**Searching crystals that contain nitrogen for a target band gap**

Which of 8 crystals that contain nitrogen has a band gap of 1.01 eV, to within 0.10 eV? The band gap is calculated for one candidate at a time, with PBEsol in the unnamed code.

The table below lists the mean atomic mass of each candidate, which is already known.

```
candidate,mean atomic mass (u)
AlN (P4_2/mnm),20.5
Y2AlN3 (Cmc2_1),41.1
TaN (R-3m),97.5
GaAlN2 (Cm),31.2
Zn2SbN3 (Cmc2_1),49.1
Mn3GeN (Pm-3m),50.3
CrN (Pmmn),33.0
GaN (CsCl type),41.9
```

Previous work on crystals that contain nitrogen shows that a higher mean atomic mass mostly comes with a smaller band gap, which gives us a sensible order in which to try the candidates. The first candidate is CrN, whose band gap comes out at 0.00 eV. The value lies below the target, and the next choice is therefore AlN, with a lower mean atomic mass of 20.5 u. Its result is 3.75 eV. A linear estimate from the last two results suggests a mean atomic mass of about 29.6 u. Among those left, GaAlN2 is nearest, with 31.2 u. Its result is 2.91 eV. After three runs, the search stops without a match. Judging by the results so far and the rule that guided the search, the crystal we want should have a mean atomic mass between 31.2 u and 33.0 u, but none of the untried candidates falls in that range. The closest result was that of CrN, at 0.00 eV.